**Finding the biaxial strain in the (0001) plane that gives CuH (wurtzite) a desired minimum direct gap**

At which biaxial strain in the (0001) plane does the minimum direct gap of CuH (wurtzite) come to 1.363 eV, within a tolerance of 0.007 eV? To answer this, a series of WC calculations was run in FLEUR MaX-R8.1. The calculations start from crystal structures that had already been relaxed with PBEsol. Calculations are available only at -2.4, -1.2, 0, +1.2 and +2.4 %, so the answer can be given only in terms of these settings.

A first calculation at 0 % gives a value of 1.440 eV. The value lies above the target, but one run alone cannot show which way to go, and a second run at +1.2 % therefore follows. It gives 1.400 eV. The last two runs, joined by a straight line, suggest that the target lies at about +2.3 %. The next run therefore uses +2.4 %, the nearest setting available, and gives 1.368 eV. No further calculation is required, as this result already lies within the tolerance.